The aim is to find which of 15 crystals that contain nitrogen has a minimum direct gap of 3.778 eV, to within 0.200 eV. The minimum direct gap is calculated for one candidate at a time with B1WC in VASP. Note on method: the structures were relaxed with r2SCAN ahead of, and independently of, the calculations reported here. The table below lists the known mean atomic mass of each candidate.

```
candidate        mean atomic mass (u)
Ga2InN3 (Imm2)                     49
SbNO (Cc)                          51
YSc3InN5 (R3m)                     41
AlGa4In3N8 (Pm)                    48
AgCSN (R3m)                        41
LiCSN (R3m)                        16
BeSiN2 (I-42d)                     16
MgSiN2 (I-42d)                     20
PNO (Cc)                           20
GaIn3N4 (P3m1)                     59
AlIn3P3N (P3m1)                    60
CuCSN (R3m)                        30
AuCSN (R3m)                        64
Sc3AlInN5 (R3m)                    35
AsNO (Cc)                          35
```

Previous results show a tendency, within crystals that contain nitrogen, for a higher mean atomic mass to go with a smaller minimum direct gap. This informs the order in which candidates are examined.

1. The search starts with GaIn3N4, which gives 0.880 eV.
2. The value falls short of the target, so the next candidate should have a lower mean atomic mass. Sc3AlInN5, at 35 u, gives 2.817 eV.
3. Since the result is below the target, CuCSN is chosen next for its lower mean atomic mass of 30 u. Its result is 3.700 eV.

The result is within tolerance of the target, which identifies this as the crystal sought.